This search goes through 14 crystals of space group P-4m2 to find a mean nearest-neighbour distance of 2.5931 Å within 0.0300 Å. The calculations use revTPSS in VASP, one candidate at a time.

The mean atomic mass is available for all candidates and appears in the following table.

\begin{tabular}{lr}
\hline
candidate & mean atomic mass (u) \\
\hline
InBN2 & 38 \\
Ga2SbAs & 84 \\
LuNbO4 & 55 \\
NaLi2AgSe2 & 50 \\
Ga2SbP & 73 \\
AlBAs2 & 47 \\
ScNbO4 & 34 \\
B2SbAs & 55 \\
Ga2AsP & 61 \\
In2SbAs & 107 \\
ZrHfO4 & 56 \\
Al2SbAs & 63 \\
YTaO4 & 56 \\
In2SbP & 96 \\
\hline
\end{tabular}

Among crystals of space group P-4m2, a higher mean atomic mass mostly goes with a larger mean nearest-neighbour distance. This is known from earlier results. We use it to choose the next candidate.

1. The search starts with YTaO4, which gives 2.1086 Å.
2. Too low a result calls for a higher mean atomic mass. The candidate Ga2SbAs, at 84 u, gives 2.5298 Å.
3. The last two results, joined by a straight line, point to a mean atomic mass of about 88 u. In2SbP is nearest among those left (96 u) and gives 2.6587 Å.

By the search rule and the results so far, the wanted crystal should have a mean atomic mass from 84 u to 96 u. Among the untried candidates, none has a mean atomic mass in this range. The search therefore ends here. The closest result is 2.5298 Å, obtained for Ga2SbAs.